The aim is an in-plane stress of 4.38 GPa for Y2TaNbO8 (C2), within 0.50 GPa, and the setting to vary is the biaxial strain in the (001) plane. Each run is a PBEsol calculation in VASP. Keep in mind that the only settings I am able to compute are -2, -1, +1 and +2 %.

Starting at +1 %, I find 2.26 GPa. I have a value that is too low. Because more stretching needs more tensile stress, the next setting to try is +2 %, and it yields 4.20 GPa. This is close enough to the target of 4.38 GPa, and the search ends after two runs.